## A target volume per atom: choosing among crystals that contain lithium

The task: among 8 crystals that contain lithium, find one with a volume per atom of 9.270 Å³, within 0.500 Å³. Each candidate takes a SevenNet-l3i5+D3(BJ) calculation in SevenNet, run one after another.

Each candidate's mean atomic mass is already available:

```
candidate,structure,mean atomic mass (u)
Li2CO3,P6_3/mmc,12
RbLiIBr,R3m,75
NaLiAl2O4,C2/m,18
LiPO3,R-3c,17
Li6CdBr8,Fm-3m,53
LiNbO3,P4mm,30
Li3Sb,Fm-3m,36
LiBiO3,R-3c,53
```

Among crystals that contain lithium, a higher mean atomic mass mostly goes with a larger volume per atom, according to earlier results. This helps us choose. We start with LiPO3. Its volume per atom comes out as 10.511 Å³. Since the value is too high, the next candidate has a lower mean atomic mass: Li2CO3 with 12 u, giving 9.456 Å³. This is the crystal we were looking for.